For SiGe (P-6m2), the density depends on the biaxial strain in the (10-10) plane. The aim is to find the setting that gives 3.559 g/cm³ within a tolerance of 0.006 g/cm³, and GFN1-xTB calculations in tblite 0.8.0 are used for this. Only a limited set of settings is available for the calculations, namely 0, +0.8, +1.6 and +2.4 %.

First, the calculation is carried out at 0 %. The result is 3.634 g/cm³. It is known that stretching a crystal usually lowers its density. With the current value too high, the setting is therefore moved to +0.8 %, and 3.596 g/cm³ is obtained.

From a linear estimate based on the last two results, the target should be reached near +1.58 %. The run is therefore made at +1.6 %, the closest setting available, and 3.559 g/cm³ is obtained. The result agrees with the target within the tolerance, so the search is stopped after three runs.